## Target volume per atom for BaCaTi2O6 (Imm2): a search over biaxial strain in the (001) plane

This workflow looks for the biaxial strain in the (001) plane that brings the volume per atom of BaCaTi2O6 (Imm2) to 12.02 Å³, allowing a deviation of 0.03 Å³, and answers the question with MACE-MPA-0+D3(BJ) calculations in MACE. The available settings are -2, -1, 0, +1 and +2 %, and runs at any other setting are not possible.

The first run, at 0 %, gives 12.21 Å³. The latest result is too high. The next setting is taken from the side indicated by the fact that stretching a crystal usually gives it more volume, so the search proceeds to -2 %, where the value is 11.88 Å³. A straight line through the last two runs reaches the target at about -1.2 %. The nearest available setting is -1 %, which gives 12.04 Å³. This result lies within the tolerance around the target of 12.02 Å³, so the search stops here after three runs.